Which of the crystals that contain bismuth has the wanted volume per atom

Problem: find a crystal among 8 crystals that contain bismuth with a volume per atom of 28.9 Å³, within 0.6 Å³. Method: calculate the volume per atom with PBE in VASP, candidate by candidate.

For all candidates, the mean atomic mass is known in advance:

| candidate | structure | mean atomic mass (u) |
|---|---|---|
| Si2Bi2Se | P6/mmm | 111 |
| Ge2Bi2S | P4/mmm | 119 |
| Sc2GaBiO2 | P-3m1 | 67 |
| BiTe | I4/mmm | 168 |
| SnBi2O5 | I-4m2 | 77 |
| Bi6Te | P1 | 197 |
| AgBiSCl2 | Cmcm | 84 |
| BBi3 | P6_3/mmc | 159 |

Earlier results for crystals that contain bismuth show that those with a higher mean atomic mass mostly have a larger volume per atom. This guides the choice.

For the first candidate, Bi6Te, the calculation gives 35.3 Å³. The result is above the target. We therefore turn to a crystal with a lower mean atomic mass, namely BBi3 (159 u), and obtain 28.8 Å³. This is the crystal we were looking for, so the search ends here.